Search over biaxial strain in the (001) plane for a target density of Hf4Al6CuAu (C2/m)

Goal: a density of 9.33 g/cm³ (tolerance 0.01 g/cm³) for Hf4Al6CuAu (C2/m), by adjusting the biaxial strain in the (001) plane. Method: PBEsol in VASP 6.6.1. The available settings are limited to -0.5, 0, +0.5 and +1 %, and I have no runs at any other value.

Starting point: 0 %, result 9.47 g/cm³.
At this point the result is too high. I know that stretching a crystal usually lowers its density, so the next setting to try is +1 %. It gave 9.33 g/cm³.
At +1 % I obtained 9.33 g/cm³, which meets the target. In total I needed two runs.